The task: find the biaxial strain in the (0001) plane that gives SnS2 (CdI2 type) a band gap of 2.307 eV, within 0.020 eV. We use GLLB-SC in GPAW. The crystal structures come from an earlier relaxation with PBE+D3(BJ). Only the settings -0.8, 0, +0.8 and +1.6 % are available for a run, and the search stays within them.

Starting at −0.8 %, we find 2.421 eV. The search starts at the end of the available range, but the value there is too high. As a result, every remaining candidate lies on one side, and 0 % comes next. It yields 2.303 eV. This meets the target of 2.307 eV within the tolerance, after two runs in total. An interpolation between the runs places exactly 2.307 eV at about −0.027 %.